The mean nearest-neighbour distance of ScInO3 (P6_3/mmc) depends on the pressure. Runs with PET-OMat-S in UPET are used to find where it comes to 2.106 Å, within 0.001 Å. Runs can only be done at 0, 1.5, 3, 4.5 and 6 GPa. Nothing in between is available.

At 3 GPa, the first calculation yields 2.119 Å. We know that pressure usually brings the atoms closer together. With the value so far too high, the next setting to try is 6 GPa. It gives 2.106 Å. This meets the tolerance, which ends the search after two runs.